At which biaxial strain in the (0001) plane does the minimum direct gap of Ga2AsP (P3m1) reach 0.524 eV? A deviation of 0.030 eV is allowed. The runs use PBEsol in VASP. The settings at which a calculation may be performed are restricted to 0, +1.5, +3 and +4.5 %.

The first result is 0.942 eV. It comes from the run at 0 %.

The first run used a setting at one end of the range. Its result was too high. Only settings on one side remain. The next run uses +3 %. It gives 0.505 eV.

The target is met within the tolerance. That ends the search after two runs.